The question here is which of 8 crystals that contain nitrogen reaches a degree of spin polarisation near the Fermi level of 30 %, give or take 2 %. We calculated the degree of spin polarisation near the Fermi level one candidate at a time, using PBE in VASP.

Here are the volumes per atom of all the candidates, as found in earlier calculations.

```
candidate         volume per atom (Å³)
HfVN2 (P-3m1)                    10.63
VN (zinc blende)                 11.00
ZrCr2N3 (Immm)                   10.11
PrN (rock salt)                  16.29
MgCoGe2N4 (Cm)                   13.46
Mn3InN (Pm-3m)                   11.66
MgMnGe2N4 (Cm)                   13.58
Co3InN (Pm-3m)                   11.40
```

Earlier results for crystals that contain nitrogen show that those with a larger volume per atom mostly have a higher degree of spin polarisation near the Fermi level. We used this to guide which candidate to try.

The first candidate is VN, and its degree of spin polarisation near the Fermi level comes out as 56 %.

This is higher than we want, so we went to ZrCr2N3, whose volume per atom of 10.11 Å³ is smaller. We get 28 %.

Since this is within the tolerance of the target, we can stop here.